The aim here is to find the pressure at which Li2Ag4O3 (P-3m1) has a volume per atom of 11.90 Å³, within 0.05 Å³. The volume per atom was calculated with PBEsol in VASP. The setting can take only the values 0, 2, 4, 6 and 8 GPa, and no other values were available for the calculations.

A first run at 0 GPa gives 12.50 Å³. Our value is too high. We know that pressure lowers the volume per atom, so the next setting to try is 2 GPa, and it yields 12.17 Å³. Fitting a straight line to the last two points gives an estimate of about 3.6 GPa. The next run is at the nearest available setting, 4 GPa, and gives 11.89 Å³. The result falls within the tolerance, which completes the search after three runs.

The table below lists all runs described above, in the order in which they were carried out.

| pressure (GPa) | volume per atom (Å³) |
|---|---|
| 0 | 12.50 |
| 2 | 12.17 |
| 4 | 11.89 |